# Finding the pressure that gives HfTiPb2O6 (P4/mmm) its target lattice parameter c

The question for HfTiPb2O6 (P4/mmm) is at which pressure its lattice parameter c reaches 7.7599 Å, within 0.0100 Å. We are answering it with PBEsol calculations in VASP. The available settings are 0, 5, 10, 15 and 20 GPa, and nothing in between can be run.

Starting from 0 GPa, we get 7.9846 Å. So far the result is too high. Since pressure usually shortens the lattice parameters, we moved to 5 GPa next, and that gave 7.9181 Å.

A linear estimate from the last two runs points to about 16.9 GPa. The nearest available setting is 15 GPa, and it gives 7.8048 Å. Following a straight line through the last two runs, the target should be near 19.0 GPa. At 20 GPa, the nearest setting available, we get 7.7555 Å. That is within the tolerance, so the search ends here after four runs.

For reference, the full set of runs follows in the order they were carried out.

| pressure (GPa) | c (Å) |
|---|---|
| 0 | 7.9846 |
| 5 | 7.9181 |
| 15 | 7.8048 |
| 20 | 7.7555 |